The question here is which biaxial strain in the (001) plane brings the density of MnFe2Co (P2/m) to 8.15 g/cm³, within 0.02 g/cm³. We answer it with PET-OMat-S calculations in UPET 0.3.1. The choice is limited to the settings that can actually be calculated, namely -2, -1, 0, +1 and +2 %.

To begin with, a run at +2 % gives 8.05 g/cm³.
With the current value too low, we can use a simple physical fact. Stretching a crystal usually lowers its density. Following this, the search moves to +1 % and obtains 8.16 g/cm³.
That does it. At +1 %, the result of 8.16 g/cm³ meets the target of 8.15 g/cm³, after two runs.
Interpolated between the runs, the precise point for 8.15 g/cm³ lies near +1.09 %.